I searched 10 crystals of four elements for one with an effective electron mass of 0.8 mₑ, allowing 0.1 mₑ either way. The effective electron mass of each candidate came from a separate PBE calculation in VASP 6.6.1. The table below lists the band gap for each candidate, as known from earlier calculations.

```
candidate            band gap (eV)
Sr2Hf3PbO9 (P4/mmm)           3.09
SrSc2TiO6 (R32)               2.21
LaNb2AlO8 (Cm)                3.12
Ba3ZrHf2O9 (P4/mmm)           3.31
Al3Ga2Sb3As2 (Cm)             0.34
Cs2MnNiI6 (P-3m1)             0.57
RbCaYTe3 (Cmcm)               1.39
Al2Ga2As3N (C2)               0.35
BaSrMg4Sb4 (P-3m1)            0.87
La2MgTiO6 (P2_1/c)            3.20
```

The choice is guided by earlier results for crystals of four elements: in those, a larger band gap mostly came with a larger effective electron mass.

For the first run I took Al2Ga2As3N, and the result is 0.1 mₑ. The result is below the target. I therefore moved to a crystal with a larger band gap, namely RbCaYTe3 (1.39 eV), which gives 0.9 mₑ. That is close enough to 0.8 mₑ, so the search stops with this crystal.